# Finding the strain along [110] under uniaxial stress that gives Ta3W3N4 (P4mm) a set uniaxial stress

MACE-MPA-0 calculations in MACE are used to find the strain along [110] under uniaxial stress at which Ta3W3N4 (P4mm) has a uniaxial stress of 4.101 GPa, to within 0.400 GPa. The available settings are -1, -0.5, +0.5 and +1 %, and no runs can be made at other values.

First run at -1 %: -4.623 GPa.

So far the result is too low. Because more stretching needs more tensile stress, the search moves to -0.5 %. The result there is -2.245 GPa.

From a linear estimate, the target lies at about +0.83 %. Running the nearest setting, +1 %: 4.262 GPa.

This is within the tolerance, so the search ends.